This brief looks for the biaxial strain in the (010) plane at which Al2AsN (Cm) has an in-plane stress of -2.1 GPa, to within 0.2 GPa. The calculations use r2SCAN and are run with VASP. For reference, the available settings are -1, -0.5, +0.5 and +1 %, and no others.

Starting at -0.5 %, the calculation gives -1.0 GPa. The current value is too high. From physics, more stretching needs more tensile stress, so the search steps to -1 %. This gives -2.1 GPa. The value is now close enough to -2.1 GPa, and the search ends after two runs.